This section asks which share of Tl replaced by Cs gives Tl2SnCl6 (Fm-3m) a volume per atom of 29.62 Å³, within 0.20 Å³, and answers it with r2SCAN+rVV10 calculations in the unnamed plane-wave code. Calculations can be done at 0, 25, 50, 75 and 100 % and at no other setting.

The first value, obtained at 25 %, is 27.53 Å³. Too low as it stands, the result leaves the direction open, so a second run is made at 50 %, giving 28.41 Å³. A linear estimate from the last two runs puts the target at about 84 %. The nearest available setting, 75 %, gives 29.28 Å³. Moving in the same direction, since the last step did not go far enough, the next run at 100 % yields 30.21 Å³. No available setting meets the target. The target of 29.62 Å³ falls between the results of the neighbours 75 % and 100 %, neither of which is close enough, and the nearer one is 75 % at 29.28 Å³. Linear interpolation places the target at about 84 %.